# Adjusting thickness of a film with (110) faces to reach a target ionisation energy for TlBr (rock salt)

Search over thickness of a film with (110) faces for TlBr (rock salt): the ionisation energy should come to 5.785 eV within 0.030 eV. Calculations: HSE06@PBE, GPAW 26.7.0. Geometry relaxation was done separately, with PBEsol. Runs are limited to 4.6, 9.3, 13.9 and 18.6 Å.

At 9.3 Å the calculation gives 5.940 eV.

The value is above the target, and the direction is not yet known. Second run at 18.6 Å gives 5.688 eV.

Between 9.3 Å and 18.6 Å the result crosses the target. Trying 13.9 Å: 5.771 eV.

This is within the tolerance, so the search ends.